To find the pressure at which Mg2Ni (P6_222) has a change in volume per atom of −15.768 % within 0.600 %, runs at several settings are calculated with r2SCAN in VASP 6.6.1. Calculations are available only at 5, 10, 15 and 20 GPa.

The search begins at 15 GPa, which gives −14.133 %. This is above the target. One run does not show which way to go, so a second run is made at 5 GPa. It gives −5.952 %.

The last step led away from the target, so 20 GPa, on the opposite side, comes next. It gives −17.184 %. Since 15 GPa and 20 GPa are neighbouring settings whose results bracket the target of −15.768 %, and neither is within the tolerance, no setting fits. The best available is 20 GPa, giving −17.184 %. Joining the two results by a straight line suggests about 17.7 GPa.